## Films with (11-20) faces with a prescribed ionisation energy

Search among 15 films with (11-20) faces for an ionisation energy of 4.8 eV, within 0.1 eV. Each candidate is calculated separately with HSE03, using VASP. The crystal structures had been relaxed with PBEsol beforehand.

The following table lists the band gap of each candidate, known from earlier calculations.

| candidate | crystal structure | film | band gap (eV) |
|---|---|---|---|
| SrCaAl4Si4(11-20) | – | 8 Å, Ca at the surface | 0.82 |
| Al2AsP(11-20) | R3m | 7.9 Å | 1.72 |
| Cd2TeS(11-20) | – | 8 Å, Te at the surface | 2.58 |
| Al3As2P(11-20) | P3m1 | 9.9 Å | 1.28 |
| ScN(11-20) | P6_3/mmc | 5.5 Å | 1.68 |
| Zn3BeSeS3(11-20) | P3m1 | 5.6 Å | 3.46 |
| ScAlInN3(11-20) | P3m1 | 9.4 Å | 1.08 |
| GeSnTeSe(11-20) | R3m | 8.3 Å | 0.86 |
| CdHgSeS(11-20) | R3m | 8.5 Å | 1.70 |
| ZnHgSe2(11-20) | P3m1 | 8.3 Å | 1.93 |
| CdPbSeS(11-20) | R3m | 4.1 Å | 2.46 |
| GaInAs2(11-20) | R3m | 10.4 Å | 1.20 |
| AgHF2(11-20) | R-3m | 3.7 Å | 4.13 |
| CdTe(11-20) | wurtzite | 9.2 Å | 2.30 |
| In3SbAs2(11-20) | P3m1 | 8.8 Å | 1.23 |

Earlier results for films with (11-20) faces show that those with a larger band gap mostly have a higher ionisation energy. This guides the choice of the next candidate.

The search begins with GaInAs2(11-20), which gives 5.2 eV.

The value is above the target. The next candidate, GeSnTeSe(11-20), has a smaller band gap of 0.86 eV and yields 4.8 eV.

GeSnTeSe(11-20) meets the target with 4.8 eV, after two runs.